Finding the thickness of a film with (10-10) faces that gives BeS (wurtzite) the minimum direct gap I want

The aim is to locate the thickness of a film with (10-10) faces for which the minimum direct gap of BeS (wurtzite) comes to 4.579 eV within 0.008 eV, using r2SCAN in VASP 6.6.1. The calculations can only be done at 8.9, 11.8, 14.8 and 17.7 Å, not at values in between.

The first run, at 14.8 Å, gives 4.601 eV.

The value is above the target. With only one run there is no way to know which direction helps, so a second calculation at 17.7 Å follows and yields 4.581 eV.

That falls within the tolerance, so no further runs are needed.